Finding the pressure that gives ZrSO (P-4m2) a chosen density

This search uses LDA in CP2K to find the pressure at which ZrSO (P-4m2) reaches a density of 4.69 g/cm³ within 0.05 g/cm³. Keep in mind that the search is limited to the settings 0, 5, 10 and 15 GPa, because runs can only be carried out at these.

To start, we try 10 GPa, which gives 5.18 g/cm³. The result so far is too high. Since pressure raises the density, the next setting should lie on the side that corrects this, so we ran 0 GPa, which gave 4.28 g/cm³. From a linear estimate based on the last two runs, about 4.6 GPa should reach the target. The closest setting available is 5 GPa, giving 4.70 g/cm³. The value is within the tolerance, which completes the search after three runs.

The table below lists every run described above, in the order in which it was made.

<table>
<tr><th>pressure (GPa)</th><th>density (g/cm³)</th></tr>
<tr><td>10</td><td>5.18</td></tr>
<tr><td>0</td><td>4.28</td></tr>
<tr><td>5</td><td>4.70</td></tr>
</table>